# A search of single layers for a target minimum direct gap

In this example we ask which of 10 single layers has a minimum direct gap of 1.152 eV, within 0.050 eV. The minimum direct gap is calculated for one candidate at a time, using PBE+D3(BJ) in the unnamed code.

The table below lists the mean nearest-neighbour distance of each candidate, as known from earlier calculations.

```
candidate	mean nearest-neighbour distance (Å)
PdPtCl4	2.31
IrBr3	2.50
NaNbCl6	2.42
As2O3	1.81
Ga2SeS	2.38
WMoTe4	2.74
In6Se5S	2.63
Bi2Sb2Te5S	2.93
Zr3Hf2S10	2.55
Ga3In3Te4Se2	2.63
```

It helps to know a trend seen in earlier results for single layers: a larger mean nearest-neighbour distance usually comes with a smaller minimum direct gap. We rely on this trend when picking candidates.

The first candidate is Bi2Sb2Te5S, with a calculated minimum direct gap of 1.042 eV. The result falls short of the target. Following the rule of thumb, we move to a smaller mean nearest-neighbour distance and calculate WMoTe4, whose mean nearest-neighbour distance is 2.74 Å. The result is 1.161 eV. This crystal therefore meets the target of 1.152 eV, and the search is complete. It took two runs.